The question was at which pressure the volume per atom of KLiTe2 (P6_3/mmc) reached 33.066 Å³, within 0.200 Å³. I answered it with calculations using PET-OMAD-S in UPET. Only the settings 0, 0.5, 1, 1.5 and 2 GPa were available for runs, so I could not check anything in between.

Starting at 0 GPa, I got 33.877 Å³. Since pressure lowers the volume per atom and the current value was too high, the next run went to 0.5 GPa. That run gave 32.933 Å³. That was within the tolerance of the target, so the search stopped there. Interpolating between the runs, exactly 33.066 Å³ would have been reached at about 0.430 GPa.